## Setting the volume per atom of GaIn3O6 (Cm) by variation of biaxial strain in the (001) plane

The aim is to find the biaxial strain in the (001) plane that brings the volume per atom of GaIn3O6 (Cm) to 13.54 Å³, within a tolerance of 0.03 Å³. The calculations are carried out with PBE in VASP. Only the settings 0, +0.8, +1.6 and +2.4 % were available for the calculations.

The first run, at 0 %, gave 13.27 Å³. Since the value so far is too low and stretching a crystal usually gives it more volume, the search continued with +0.8 %. This run gave 13.44 Å³. According to a linear estimate based on the last two runs, the target lies at about +1.27 %. The nearest possible setting is +1.6 %, and it gave 13.60 Å³. No available setting gives a result within the tolerance. The two settings on either side of the target of 13.54 Å³ are +0.8 % and +1.6 %, and the closer of them is +1.6 %, which gave 13.60 Å³. Linear interpolation between their results indicates a setting of about +1.30 %.